# How the thickness of a film with (110) faces controls the mean nearest-neighbour distance of Ir (fcc)

Our question concerns Ir (fcc): what thickness of a film with (110) faces brings its mean nearest-neighbour distance to 2.558 Å, give or take 0.003 Å? To find out, we run PET-MAD-S 1.6 calculations in UPET. Only 4.1, 5.5, 6.8 and 8.2 Å are available as settings for the runs, and any answer must be chosen from among them.

Our first run is at 4.1 Å, and it comes out at 2.535 Å. Run one took an extreme setting and fell short. Settings on one side are all that is left. Trying 5.5 Å gives 2.557 Å. The result is within the accepted tolerance, so we can stop.